### Strain along [010] under uniaxial stress and the volume per atom of ZnHgS2 (Cm)

Target: a volume per atom of 21.48 Å³ (within 0.02 Å³) for ZnHgS2 (Cm). The strain along [010] under uniaxial stress is varied and each setting is calculated with LDA in SIESTA. The entries for this crystal cover -3, -1.5, 0, +1.5 and +3 % and no other settings.

At 0 %, the starting point, the result is 21.71 Å³. The last result is too high. As stretching a crystal usually gives it more volume, the next candidate is -3 %, whose run gives 21.49 Å³. This value is close enough to 21.48 Å³, so no further runs are needed. Total: two runs.